Using BEEF-vdW in VASP, the thickness of a film with (10-10) faces is varied until the minimum direct gap of AlCuO2 (P6_3/mmc) lies within 0.009 eV of 2.187 eV. Before these calculations, all structures were relaxed with HSE06. Only the settings 4.9, 7.4, 9.9 and 12.3 Å were available for the runs.

The search begins at 4.9 Å, with a result of 2.318 eV. With the first setting already at the limit of the range and its result too high, every remaining candidate lies on one side. Next in line is 7.4 Å, with a result of 2.252 eV. Further along in the same direction, the run at 9.9 Å gives 2.181 eV. That result lies close enough to 2.187 eV, so no further run is needed.

The complete set of runs, in the order in which they were made, is given in the table below.

```
thickness (Å)  minimum direct gap (eV)
4.9                              2.318
7.4                              2.252
9.9                              2.181
```